Using LDA in SIESTA, we searched for the strain along [111] under uniaxial stress giving a volume per atom of 10.98 Å³ for SrGe2PbO6 (Fm-3m), to within 0.01 Å³. The available runs covered -1.5, -0.75, 0, +0.75 and +1.5 % and no other settings.

We started at 0 %, which gave 11.02 Å³. The result so far was too high. It is known that stretching a crystal usually gives it more volume, so −0.75 % was chosen next and gave 10.98 Å³. This was within the tolerance, and the search ended after two runs.